## Searching among crystals of space group I-4 that contain oxygen for a given density

Calculations with LDA in GPAW are used to find which of 14 crystals of space group I-4 that contain oxygen reaches a density of 2.207 g/cm³, within 0.200 g/cm³. We go through the candidates one by one.

The mean atomic mass is already known for every candidate. It is listed below.

| candidate | mean atomic mass (u) |
|---|---|
| LiAlGeO4 | 24.36 |
| Hf2SiGeO8 | 48.81 |
| BaMo2PbO8 | 55.37 |
| SiGeSn2O8 | 38.84 |
| AlPO4 | 20.33 |
| BPO4 | 17.63 |
| ZrHfGe2O8 | 45.25 |
| SiGeO4 | 27.45 |
| SiO2 | 20.03 |
| SrTiSnPbO6 | 55.74 |
| SnSiO4 | 35.13 |
| GaPO4 | 27.45 |
| YTaGe2O8 | 45.26 |
| SrHfTiPbO6 | 61.72 |

We can make use of earlier results for crystals of space group I-4 that contain oxygen. In those, the mean atomic mass and the density mostly rise together, so a higher mean atomic mass points to a higher density.

The first candidate is SiGeO4, which gives 3.082 g/cm³.

Too high. To bring the value down, we move to a lower mean atomic mass. The next candidate is AlPO4 with 20.33 u, and it gives 2.233 g/cm³.

That value is near enough to the target, and we stop here with this crystal.